# Finding the biaxial strain in the (111) plane that gives LiCl (rock salt) the wanted static permittivity

At which biaxial strain in the (111) plane does LiCl (rock salt) have a static permittivity of 12.90? We accept a deviation of 0.10. The calculations use PBEsol in VASP. The available settings are 0, +1, +2 and +3 %. No other values can be used.

The search starts at +1 %, with a result of 12.09. The result is below the target. To find the direction, we run at +3 %. This gives 13.91. A straight line through the last two runs reaches the target at about +1.9 %. The nearest available setting is +2 %. It gives 12.91. This is within the tolerance, so the search ends.